**Setting biaxial strain in the (110) plane to reach a given mean nearest-neighbour distance in Mg2NiAu (P4/mmm)**

Search over biaxial strain in the (110) plane for Mg2NiAu (P4/mmm). Goal: mean nearest-neighbour distance = 2.764 Å within 0.001 Å. Runs: PBE, VASP. Runs are available only at -1, -0.5, 0, +0.5 and +1 %.

The first calculation, at 0 %, gives 2.759 Å.

The result is too low, and stretching a crystal usually moves its atoms apart. That points to +1 %, which was run next and gives 2.765 Å. This is within the tolerance around the target of 2.764 Å, so the search ends here after two runs.